Among 10 crystals of three elements, we look for one with a mean nearest-neighbour distance of 2.055 Å within 0.040 Å. SevenNet-l3i5 calculations in SevenNet handle one candidate after the other. We already know the mean atomic mass of every candidate, as the following table shows.

```
candidate	structure	mean atomic mass (u)
In2PN	P3m1	68.66
MnAg2N2	P-3m1	59.74
ReMoS6	P4/m	59.32
Li2InSn	Heusler	61.85
TiGeO4	Pmn2_1	30.75
KLiTe	P4/nmm	57.88
LiCu2F6	P321	27.56
GaCuO2	P3m1	41.32
MgHf4Pt	C2/m	155.56
Zn2CdO3	Imm2	48.53
```

The search draws on a trend from earlier results: crystals of three elements with a higher mean atomic mass mostly have a larger mean nearest-neighbour distance. The first candidate is TiGeO4, with a mean nearest-neighbour distance of 1.922 Å. That is too low, so the next candidate has a higher mean atomic mass: GaCuO2, at 41.32 u. It gives 1.908 Å. The rule of thumb fails for GaCuO2, whose result moves away from the target. Other factors besides the mean atomic mass matter. To raise the value, the next candidate is Zn2CdO3, with a higher mean atomic mass of 48.53 u. It gives 2.036 Å. That matches the target of 2.055 Å within the tolerance, and the search ends after three runs.